Among 9 crystals of space group P4/mmm that contain nitrogen, I'm looking for one whose elastic constant C33 comes to 545.73 GPa, within 10.00 GPa. Method: SevenNet-0 in SevenNet, one candidate per run. We already have the volume per atom for all candidates from earlier calculations:

```
candidate	volume per atom (Å³)
TaCrN2	9.902
Sc3InN4	11.820
Fe2CoRhN	11.368
Sc3AlN4	10.806
Zn3BN3	10.543
Sc2AlInN4	11.302
Sc3GaN4	11.041
Sc2AlGaN4	10.437
HfVN2	10.519
```

Earlier results for crystals of space group P4/mmm that contain nitrogen show that those with a larger volume per atom mostly have a lower elastic constant C33. That guides which candidate to try. Candidate 1 is Sc3GaN4, with an elastic constant C33 of 366.07 GPa. Too low. Going to a smaller volume per atom, I picked Sc2AlGaN4 (10.437 Å³), which gives 382.23 GPa. That's too low, so next is a crystal with a smaller volume per atom: TaCrN2, at 9.902 Å³. It gives 663.56 GPa. Nothing found after three runs. The goal was 545.73 GPa, and the results point to a volume per atom somewhere between 9.902 Å³ and 10.437 Å³. No candidate left to try sits in that range. The nearest value came from TaCrN2, with 663.56 GPa.